The question here is which of 9 crystals of space group I-4 has a band gap of 7.071 eV, to within 0.050 eV. We calculate the band gap for one candidate at a time with LDA in GPAW with local orbitals. Before these calculations, all structures had been relaxed using r2SCAN. The mean atomic mass of all candidates is already available, as shown in the following table.

| candidate | mean atomic mass (u) |
|---|---|
| BeSO4 | 18 |
| MgBePb2As4 | 93 |
| MgBeSi2As4 | 49 |
| InTlCu2Se4 | 95 |
| MgBeGe2As4 | 60 |
| CdCuGe2P4 | 56 |
| CdGe2SnP4 | 63 |
| MgCu2SnS4 | 50 |
| ZnCdGe2P4 | 56 |

For crystals of space group I-4, previous results suggest that the band gap is usually smaller when the mean atomic mass is higher. This steers the search. For MgCu2SnS4, the first candidate, the calculated band gap is 0.245 eV. Since the value is too low, a crystal with a lower mean atomic mass comes next. That is BeSO4, at 18 u, and it yields 7.042 eV. That makes this the crystal we were after, and the search is complete.